## Formation energy across crystals that contain lead: looking for a match to the target

The goal here is to find, among 14 crystals that contain lead, one with a formation energy of -0.610 eV/atom, within 0.100 eV/atom. Candidates were calculated one after another with PBE in VASP. Below, each candidate is listed with its volume per atom as found in earlier calculations.

| candidate | volume per atom (Å³) |
|---|---|
| ZnCdSn2PbSe5 (Cm) | 26.6 |
| GeSnPb14 (Amm2) | 42.0 |
| TiPb3F10 (Pmmm) | 14.1 |
| MgPb (P4/mmm) | 26.4 |
| Cd3PbSe4 (R3m) | 32.2 |
| Sc4MnPb (F-43m) | 22.6 |
| Al3Pd4Pb (R3) | 16.4 |
| SrTi2PbO6 (I4mm) | 12.9 |
| ZrHfPb2O6 (I4/m) | 14.3 |
| Si6GePb (P3m1) | 22.9 |
| DyNiPb4 (Cmcm) | 26.6 |
| CaCd2PbO4 (P4/mmm) | 15.9 |
| Hf3Ge2PbC2 (Cmm2) | 22.3 |
| Ho5CoPb3 (P6_3/mcm) | 26.7 |

Earlier data on crystals that contain lead point the way here. Those with a larger volume per atom mostly show a higher formation energy.

1. A first calculation for ZnCdSn2PbSe5 yields a formation energy of -0.449 eV/atom.
2. Since the value is too high, the next candidate should have a smaller volume per atom. That is MgPb, at 26.4 Å³, and it yields -0.061 eV/atom.
3. With MgPb the value went the wrong way, contrary to the rule of thumb. Clearly the volume per atom does not decide everything, and the search goes on. Since the value is too high, the next candidate should have a smaller volume per atom. That is Hf3Ge2PbC2, at 22.3 Å³, and it yields 0.171 eV/atom.
4. Here Hf3Ge2PbC2 moved the result away from the target, against expectation from the rule of thumb. The volume per atom alone does not settle it, and we go on. Since the value is too high, the next candidate should have a smaller volume per atom. That is Al3Pd4Pb, at 16.4 Å³, and it yields -0.626 eV/atom.

So this is the crystal we were after, and no further candidates need checking.